A target electron affinity among films with (11-20) faces

Which of 11 films with (11-20) faces has an electron affinity of 2.9 eV, within 0.1 eV? Calculations with PBEsol+D3 in SIESTA 5.4.2 are run for one candidate at a time. Before these calculations, all structures had been relaxed with PBEsol.

Earlier calculations give the band gap of each candidate. The values are listed below.

| candidate | crystal structure | film | band gap (eV) |
|---|---|---|---|
| LiAlS2(11-20) | P3m1 | 5.6 Å | 2.9 |
| AlInO3(11-20) | R3c | 7.7 Å | 1.8 |
| MgZnTe2(11-20) | R3m | 8.8 Å | 2.4 |
| Al3Ga2Sb4As(11-20) | R3m | 8.6 Å | 0.7 |
| Be3Si3AsP5(11-20) | – | 11 Å, As at the surface | 0.2 |
| K2SeBr2O5(11-20) | – | 12 Å, Se at the surface | 2.3 |
| GaAlN2(11-20) | P3m1 | 4.7 Å | 1.6 |
| Mg3P2(11-20) | P-3m1 | 10.3 Å | 0.8 |
| La2SO2(11-20) | P-3m1 | 6.0 Å | 2.3 |
| GaSb(11-20) | wurtzite | 6.5 Å | 0.5 |
| LaGaO3(11-20) | R-3c | 5.5 Å | 3.0 |

Among films with (11-20) faces, a larger band gap mostly goes with a smaller value of the electron affinity, according to earlier results. The search uses this relation. For the first candidate, GaSb(11-20), the electron affinity is 4.4 eV. This result is too high. A crystal with a larger band gap is taken next. This is AlInO3(11-20), with a band gap of 1.8 eV, and it gives 4.8 eV. The result for AlInO3(11-20) moved away from the target, against the rule of thumb. The band gap is therefore not all that counts. The search goes on. Since the result is too high, a candidate with a larger band gap is chosen. LaGaO3(11-20) has a band gap of 3.0 eV and gives 2.9 eV. This is the crystal that was looked for. No further candidate needs to be examined.